### Matching a target Debye temperature within a set of crystals that contain oxygen

12 crystals that contain oxygen are candidates. Goal: Debye temperature 480 K within 20 K. The Debye temperature of each is computed in turn with PBEsol in the unnamed plane-wave code. Previously calculated volumes per atom of the candidates are as follows.

| candidate | structure | volume per atom (Å³) |
|---|---|---|
| LiCr3O8 | Pnnm | 11.545 |
| CsAgO | I4/mmm | 26.273 |
| MgMoO4 | I4_1/a | 10.816 |
| NaLiNb2O6 | R3 | 11.912 |
| GeSnO4 | Cmmm | 10.777 |
| InWO4 | Cmmm | 12.033 |
| Cs2InCuO2 | C2/m | 30.266 |
| TaGaO4 | P2/c | 10.607 |
| Lu2Sn2O7 | Fd-3m | 12.380 |
| Cs2CuAuO2 | C2/m | 27.424 |
| BaSrZrTiO6 | F-43m | 13.194 |
| ThHf2O6 | C2/m | 14.323 |

Guide for the choice: in earlier results on crystals that contain oxygen, those with a larger volume per atom mostly had a lower Debye temperature.

1. CsAgO is calculated first: 145 K.
2. That is too low. Next comes a crystal with a smaller volume per atom: Lu2Sn2O7, at 12.380 Å³. It gives 487 K.

This crystal satisfies the search for 480 K. Total: two runs.